Step by step: reaching a chosen density in YSc2N3 (I4/mmm) by changing the biaxial strain in the (001) plane

We want to find the biaxial strain in the (001) plane at which YSc2N3 (I4/mmm) has a density of 4.84 g/cm³, allowing 0.01 g/cm³ either way. Each run is a calculation with r2SCAN in VASP. Runs are available at 0, +0.8, +1.6 and +2.4 % and at no other settings.

To begin, we try +0.8 %. The result is 4.78 g/cm³.

It helps to recall that stretching a crystal usually lowers its density. With the value too low, this points us toward 0 %, which gives 4.84 g/cm³. This is within the tolerance of the target, so the search ends here after two runs.